Search for the number of layers at which AlCl3 (C2/m) reaches a given minimum direct gap

For AlCl3 (C2/m), the number of layers is varied until the minimum direct gap comes to 6.307 eV within 0.020 eV. Runs use the unnamed code with r2SCAN+D3(BJ). Calculations can be run at 1, 2, 3 and 4 layers and at no other settings.

At 2 layers, the first calculation gives 6.126 eV. To find the direction from a result that is too low, a second run is made at 4 layers, giving 6.005 eV. Since the last step led away from the target, the search turns to 1 layer, which gives 6.313 eV. That is close enough to 6.307 eV, and no further runs are made.